## Picking a crystal with a given band gap from crystals that contain silicon

Which of these 10 crystals that contain silicon reaches a band gap of 7.22 eV (within 0.20 eV)? We check one candidate after another with PBE0 calculations in VASP. The structures used here come from an earlier relaxation with PBE. The table below gives the mean atomic mass of each candidate, which is known beforehand.

```
candidate  structure  mean atomic mass (u)
HfSi2O6         C222                  36.7
MgAg2SiS4     Pmn2_1                  49.5
Zr2TiSiO8       Cmm2                  32.2
YNbSi2O8         I-4                  30.5
SnSiO4         P-3m1                  35.1
TiSi2O6         C222                  22.2
SiO2          P3_221                  20.0
Si2Ge3Sn       I-4m2                  65.5
ZrSi2O6         C222                  27.0
Si6GeSn          R3m                  45.0
```

To choose among the candidates, we lean on earlier results for crystals that contain silicon. In those, a higher mean atomic mass mostly came with a smaller band gap.

We start with SiO2, which gives 8.28 eV.

Too high, so the next candidate should have a higher mean atomic mass. We take ZrSi2O6 (27.0 u) and get 7.42 eV.

So this crystal matches within the tolerance, and the search stops here.